We search 14 crystals that contain gallium for a band gap of 1.14 eV, within 0.20 eV, using PBEsol+D3(BJ) calculations in Quantum ESPRESSO, one candidate after another. Before these calculations, the structures had been relaxed with another method, PBEsol.

For every candidate, the mean atomic mass is already available:

```
candidate       structure  mean atomic mass (u)
Ga4AsPN2               Pm                    52
GaInSbAs             P3m1                    95
Cs2Ga2Br3Cl3         Fmm2                    75
AlGaInAs3            P3m1                    73
Al3GaO6                R3                    25
GaInSbP              P3m1                    84
GaAl3As4              R3m                    56
GaB3SbAs3            Pmm2                    56
Ga4Sb3As            I-42m                    90
AlGaInN3             P3m1                    42
AlGaO3                R3c                    29
GaP           zinc blende                    50
GaInAs2                Cm                    84
GaInSb2              P3m1                   107
```

To pick the next candidate, we use a trend seen in earlier results for crystals that contain gallium: a higher mean atomic mass mostly comes with a smaller band gap.

The search begins with GaInAs2, whose band gap is 0.00 eV. Since the result is too low, we pick a crystal with a lower mean atomic mass, namely AlGaInAs3 (73 u), and get 0.15 eV. That is too low, so the next candidate should have a lower mean atomic mass: GaAl3As4, with 56 u. It gives 1.15 eV. This crystal matches the target of 1.14 eV within the tolerance, so it is the one we were looking for.